For 8 crystals that contain sulfur, the band gap is computed one by one with PBEsol+D3 using SIESTA, until a value of 2.20 eV within 0.04 eV is found. Prior to these calculations, all structures were relaxed using HSE06.

The candidates are listed below together with their known mean atomic mass.

```
candidate	mean atomic mass (u)
ZnS (P6_3mc)	48.7
Al3GaAg4S8 (C2)	52.4
AgGaS2 (I-42d)	60.4
In4CdP4S (R3m)	72.8
AlGaAg2S4 (I-4)	55.1
AlAgS2 (I-42d)	49.7
In2S3 (Cc)	65.2
AlGa3Ag4S8 (C2)	57.8
```

Among crystals that contain sulfur, those with a higher mean atomic mass have mostly been found to have a smaller band gap. The choice is guided accordingly. For AgGaS2, the first candidate, a band gap of 1.16 eV is calculated. Since the result is too low, a lower mean atomic mass is required. The candidate ZnS (48.7 u) gives 2.22 eV. The crystal looked for is thus identified, its result matching the target of 2.20 eV.